We search for the biaxial strain in the (001) plane that brings the mean nearest-neighbour distance of InCuSe2 (I-42d) to 2.440 Å, allowing 0.001 Å, using PBEsol in Quantum ESPRESSO 7.5. Calculations can be done at -1.5, -0.75, 0, +0.75 and +1.5 % only, which sets the resolution of the answer.

At 0 %, the first result is 2.448 Å. So far the result is too high. It is known that stretching a crystal usually moves its atoms apart. This points to −1.5 % as the next setting, which yields 2.440 Å. With this, the target is met and the search is complete.